Finding a wanted bulk modulus among crystals that contain aluminium

Among 16 crystals that contain aluminium, one is sought whose bulk modulus equals 186.5 GPa within 5.0 GPa. Each candidate is calculated in turn with MACE-MPA-0 in MACE.

For each candidate, the mean nearest-neighbour distance has already been calculated. These values are given in the table that follows.

```json
[
  {"candidate": "LaScAl2O6 (P4/mmm)", "mean nearest-neighbour distance (Å)": 2.00},
  {"candidate": "Al2CoCuRu2 (Cmmm)", "mean nearest-neighbour distance (Å)": 2.53},
  {"candidate": "ScAlGaBN4 (Aem2)", "mean nearest-neighbour distance (Å)": 1.75},
  {"candidate": "InAlSb2 (P3m1)", "mean nearest-neighbour distance (Å)": 2.73},
  {"candidate": "Al7Co (Pmmm)", "mean nearest-neighbour distance (Å)": 2.65},
  {"candidate": "Al3Rh2Ir (P-3m1)", "mean nearest-neighbour distance (Å)": 2.60},
  {"candidate": "Al8CuAg3 (C222)", "mean nearest-neighbour distance (Å)": 2.64},
  {"candidate": "NbAlCoCu (P4mm)", "mean nearest-neighbour distance (Å)": 2.52},
  {"candidate": "Nb4AlCdC2 (P-6m2)", "mean nearest-neighbour distance (Å)": 2.39},
  {"candidate": "Y2Sc4AlInN8 (P-1)", "mean nearest-neighbour distance (Å)": 2.24},
  {"candidate": "Al8Cu2AgPt (C222)", "mean nearest-neighbour distance (Å)": 2.60},
  {"candidate": "Al2Ga2PN3 (P3m1)", "mean nearest-neighbour distance (Å)": 1.99},
  {"candidate": "Zr6AlSnC2 (Fm-3m)", "mean nearest-neighbour distance (Å)": 2.46},
  {"candidate": "MgAl10In (C2/m)", "mean nearest-neighbour distance (Å)": 2.86},
  {"candidate": "Mn2AlGaIn2 (P4mm)", "mean nearest-neighbour distance (Å)": 2.67},
  {"candidate": "Al8CoNi4Pt (P2/m)", "mean nearest-neighbour distance (Å)": 2.43}
]
```

In earlier results for crystals that contain aluminium, those with a larger mean nearest-neighbour distance mostly had a lower bulk modulus. The search relies on this trend when choosing candidates.

The search begins with Mn2AlGaIn2, and the calculation gives 64.3 GPa.

Because the last result is too low, the search moves to a crystal with a smaller mean nearest-neighbour distance, namely Al2Ga2PN3 (1.99 Å). The result is 134.3 GPa.

The value falls short of the target. The next choice is ScAlGaBN4, which has a smaller mean nearest-neighbour distance of 1.75 Å, and the calculation gives 184.4 GPa.

This crystal meets the target of 186.5 GPa within the tolerance, and the search ends after three runs.